**A target electron affinity among films with (11-20) faces that contain phosphorus**

Calculations with PBE in GPAW 26.7.0 are used to find which of 8 films with (11-20) faces that contain phosphorus has an electron affinity of 4.13 eV, within 0.04 eV. They are made for one candidate at a time. Before these calculations were made, the structures were relaxed with PBEsol, a different method.

The following table gives, for each candidate, the band gap obtained in earlier calculations.

```
candidate,crystal structure,film,band gap (eV)
Ga2In2Sb3P(11-20),–,"9 Å, P at the surface",1.103
LiCrPBr(11-20),P3m1,7.0 Å,0.236
AsP(11-20),R3m,5.4 Å,0.308
AlGa2SbP2(11-20),P3m1,8.0 Å,0.905
Al2AsP(11-20),R3m,9.9 Å,0.834
AlInP2(11-20),P3m1,4.0 Å,2.089
Ga2SbP(11-20),P3m1,6.1 Å,0.355
Al2PN(11-20),P3m1,6.9 Å,1.554
```

Within films with (11-20) faces that contain phosphorus, earlier results show a larger band gap mostly paired with a smaller electron affinity, and this is what guides the choice here.

We begin with Al2PN(11-20) and obtain 3.74 eV.

To bring the value up, we move to a smaller band gap and take AlGa2SbP2(11-20), at 0.905 eV. The calculation gives 4.12 eV.

With this, the crystal that matches the target of 4.13 eV has been found.